The question for HfB2 (P6/mmm) is which pressure gives a lattice parameter a of 3.1275 Å within 0.0020 Å. Runs with r2SCAN in the unnamed plane-wave code settle it. Runs are possible only at 0, 2.5, 5, 7.5 and 10 GPa, so the answer is limited to these settings.

Starting from 0 GPa, the calculation returns 3.1368 Å. Setting 5 GPa is tried next and gives 3.1189 Å. The choice follows from the last result being too high, since pressure usually shortens the lattice parameters. From the last two runs, a linear estimate gives 2.6 GPa. At 2.5 GPa, the closest available setting, the result is 3.1277 Å. The result is close enough to 3.1275 Å, and no further runs are needed.